Calculations with PET-OMat-S in UPET were made, one candidate at a time, to find which of 12 crystals of four elements had a minimum optical phonon frequency of 29.6 cm⁻¹ within 3.0 cm⁻¹. Each candidate's bulk modulus, known from previous calculations, is shown in the table below.

```json
[
  {"candidate": "HfTiNi2Sn2", "structure": "Pmn2_1", "bulk modulus (GPa)": 123.8},
  {"candidate": "PdIr3Si3Ge", "structure": "Pm", "bulk modulus (GPa)": 183.0},
  {"candidate": "Mg3Cd4Te6Se", "structure": "Cm", "bulk modulus (GPa)": 35.4},
  {"candidate": "Ta2WCN2", "structure": "P-6m2", "bulk modulus (GPa)": 333.1},
  {"candidate": "HfTaSiGe", "structure": "P2_1/m", "bulk modulus (GPa)": 146.8},
  {"candidate": "Li2CdCo6Si3", "structure": "Cmmm", "bulk modulus (GPa)": 124.5},
  {"candidate": "Al3Ga3Bi2N4", "structure": "Cm", "bulk modulus (GPa)": 89.8},
  {"candidate": "TiAlWMo", "structure": "F-43m", "bulk modulus (GPa)": 189.6},
  {"candidate": "NbAlSiC", "structure": "P-3m1", "bulk modulus (GPa)": 132.4},
  {"candidate": "NiIr2RuSi8", "structure": "Cm", "bulk modulus (GPa)": 167.7},
  {"candidate": "ZnAl4As4Se", "structure": "R3m", "bulk modulus (GPa)": 63.5},
  {"candidate": "Nb3Co3Si2Ge", "structure": "P-6", "bulk modulus (GPa)": 193.6}
]
```

The choice was guided by earlier results for crystals of four elements, in which a higher bulk modulus mostly went with a higher minimum optical phonon frequency.

First, TiAlWMo was calculated: 143.0 cm⁻¹. Since the value exceeded the target, Mg3Cd4Te6Se, with its lower bulk modulus of 35.4 GPa, was taken next, giving 30.3 cm⁻¹. This crystal met the target within the tolerance, so the search ended here.